Among 12 crystals with the Heusler structure, the one with a density of 9.5 g/cm³, within 0.2 g/cm³, is sought. Candidates are calculated one after another with MACE-MPA-0, using MACE. The candidates and their known mean atomic mass are listed below.

| candidate | mean atomic mass (u) |
|---|---|
| TiNi2Au | 90.6 |
| HfVMn2 | 84.8 |
| TiFeCo2 | 55.4 |
| Co2NiGe | 62.3 |
| ScZn2Ru | 69.2 |
| VCd2Rh | 94.7 |
| ScInCu2 | 71.7 |
| MnCuPd2 | 82.8 |
| Ti2RuOs | 96.8 |
| AlIr2W | 148.8 |
| YInAu2 | 149.4 |
| ZrGaCo2 | 69.7 |

In selecting candidates, use was made of the observation that crystals with the Heusler structure with a higher mean atomic mass mostly have a higher density, according to earlier results.

1. The first calculation, for HfVMn2, yields a density of 10.3 g/cm³.
2. The result lies above the target, so ScInCu2, whose mean atomic mass is lower at 71.7 u, is calculated next. It yields 7.1 g/cm³.
3. A linear estimate from the last two results places the target near a mean atomic mass of 81.5 u. The closest remaining candidate is MnCuPd2 (82.8 u), which gives 9.6 g/cm³.

Its value lies within the tolerance, and it is thus the crystal sought.